We search 15 point defects in crystals that contain nitrogen for a change in volume per atom of 2.144 % within 0.100 %. The change in volume per atom of each candidate is calculated separately with PET-OMAD-S in UPET.

The distance to the site's neighbours of each candidate is known from earlier calculations. The values are listed below.

| candidate | crystal structure | defect | mean distance to neighbours (Å) |
|---|---|---|---|
| Zr2AlN | P6_3/mmc | 25% Hf | 2.2083 |
| Zr8N5 | P-4m2 | 12.5% Sn | 2.3745 |
| Hf6NbN7 | R-3m | 14.3% O | 2.3171 |
| ZrN | NiAs type | Bi-doped, cell of 36 atoms | 2.4424 |
| Sc3InN4 | C2/m | Sn-doped, cell of 48 atoms | 2.2340 |
| TaNb2CN2 | Immm | 10% Hf | 2.2040 |
| ZrHf6C4N3 | R3m | 25% B | 2.3670 |
| LuSc2N3 | P-3m1 | 16.7% C | 2.3089 |
| Ti2AlN | P6_3/mmc | 25% Ga | 2.8621 |
| AlGaAsN | P3m1 | Se-doped, cell of 36 atoms | 2.4347 |
| Hf2CN | C2 | S-doped, cell of 36 atoms | 2.4486 |
| NbMoN2 | P-6m2 | V-doped, cell of 36 atoms | 2.1237 |
| HfN | rock salt | Re-doped, cell of 32 atoms | 2.2253 |
| Al4B3As6N | Cm | Si-doped, cell of 42 atoms | 2.3881 |
| Zr3HfCN3 | Pmmm | Mo-doped, cell of 32 atoms | 2.2941 |

We rely on a trend found in earlier results for point defects in crystals that contain nitrogen. A larger distance to the site's neighbours there mostly comes with a larger change in volume per atom. This trend informs which candidate to try. The first candidate is Se-doped AlGaAsN, with a change in volume per atom of 0.565 %. The value lies below the target. The next choice is Bi-doped ZrN, with a larger distance to the site's neighbours of 2.4424 Å. It gives 2.132 %. This crystal is the one that was sought. Its value matches the target of 2.144 % within the tolerance.